We looked for a crystal among 12 crystals that contain chlorine whose band gap is 4.16 eV, within 0.20 eV, calculating one candidate at a time using PBE0@PBE in GPAW. The crystal structures were relaxed beforehand with PBE, a different method from the one used for the values here.

For each candidate the mean atomic mass is already known. It is listed here.

```
candidate	mean atomic mass (u)
Cs2CdCl3F (I4mm)	72
Na2YAuCl6 (Fm-3m)	54
GaCdS2Cl (P2/m)	56
LaCl3 (P6_3/m)	61
Na4AgCl5 (Immm)	38
KClO4 (Pnma)	23
Cs2NaYCl6 (Fm-3m)	59
RbClO3 (R3m)	34
Na2BrCl (R-3m)	40
Sr2ClF3 (R3m)	45
CaHCl (P6_3/mmc)	26
In4Tl4IBr4Cl3 (I4mm)	114
```

Among crystals that contain chlorine, a higher mean atomic mass has mostly gone with a smaller band gap in earlier results, and the search uses this.

The search begins with KClO4, which gives 8.40 eV.

Too high, so we looked for a higher mean atomic mass. The choice is Cs2CdCl3F, whose mean atomic mass is 72 u, and the result is 5.32 eV.

Since the value is too high, the next candidate should have a higher mean atomic mass. That is In4Tl4IBr4Cl3, at 114 u, and it yields 2.94 eV.

The search ends without a crystal to report. Its rule and the results so far say the mean atomic mass should lie between 72 u and 114 u, yet every candidate left untried falls outside that range. The nearest result was 5.32 eV, for Cs2CdCl3F. The target had been 4.16 eV, and three runs were made in total.